Among 11 crystals of space group P-3m1, I looked for one with a longitudinal speed of sound of 8.534 km/s, within 0.200 km/s. I calculated the longitudinal speed of sound with MACE-MPA-0 in MACE, one candidate at a time.

Each candidate is listed below with its mean atomic mass, known in advance.

```
candidate   mean atomic mass (u)
Nb3CS2                     59.14
MnFe2Ni9                   57.91
NiSn2                      98.70
TiAl3Co2                   41.11
Ba2SrZr3O9                 52.00
CrMo3C2N2                  48.99
Rb3I2Br                    98.35
Ba3Zr2TiO9                 52.42
Sr3Ti2SnO9                 41.42
TaNb2P3                    76.61
Ti2CrN3                    31.63
```

For crystals of space group P-3m1, the earlier data suggest a pattern: the mean atomic mass and the longitudinal speed of sound mostly move in opposite directions. So when I needed a lower longitudinal speed of sound, I looked at candidates with a higher mean atomic mass. The search began with Nb3CS2, which gave a longitudinal speed of sound of 6.147 km/s. The value lies below the target, so I went on to Ti2CrN3, whose mean atomic mass is lower (31.63 u). It gave 8.524 km/s. The value is close enough to 8.534 km/s, so this crystal is the one I wanted, found after two runs.